**Among crystals with the Heusler structure: a crystal with a specified bulk modulus**

Among 11 crystals with the Heusler structure, the task is to find a crystal whose bulk modulus is 124 GPa to within 7 GPa. The bulk modulus is calculated with r2SCAN, in VASP 6.6.1, candidate by candidate.

The table sets out the mean nearest-neighbour distance of every candidate, as known from earlier calculations.

```
candidate  mean nearest-neighbour distance (Å)
ScTaFe2                                  2.644
HfRu2Sn                                  2.771
MgNi2Sb                                  2.646
TaAlFe2                                  2.540
TiNbRu2                                  2.699
VAlFe2                                   2.450
Cs2BrCl                                  3.670
HgPd2Sb                                  2.875
MgAlAg2                                  2.795
LaTlHg2                                  3.263
AlGaCo2                                  2.452
```

In crystals with the Heusler structure, as earlier results show, a lower bulk modulus mostly accompanies a larger mean nearest-neighbour distance. The search uses this as a guide.

Candidate one is HfRu2Sn: 221 GPa.

The last result is too high, so a crystal with a larger mean nearest-neighbour distance comes next: LaTlHg2, at 3.263 Å. It gives 55 GPa.

The result falls short, so a smaller mean nearest-neighbour distance is tried: HgPd2Sb, at 2.875 Å, gives 123 GPa.

The search ends with this crystal, which meets the target after three runs.